# Search over strain along [001] under uniaxial stress for a target uniaxial stress of MgSiN2 (I-42d)

The question addressed is at which strain along [001] under uniaxial stress the uniaxial stress of MgSiN2 (I-42d) reaches 1.497 GPa, within 0.100 GPa. This is answered by r2SCAN calculations in the unnamed code. The choice of setting is confined to -1.6, -0.8, +0.8 and +1.6 %, as runs cannot be performed anywhere else.

A first run was made at -1.6 %, giving -1.362 GPa.

The value obtained so far is too low. Since more stretching needs more tensile stress, the next run is made with -0.8 %, which gives -0.701 GPa.

The linear estimate based on the last two runs is about +1.86 %. Since +1.6 % is the nearest available setting, it was chosen, giving 1.543 GPa.

The value is accepted, since it falls within the tolerance of the target. The search ends after three runs.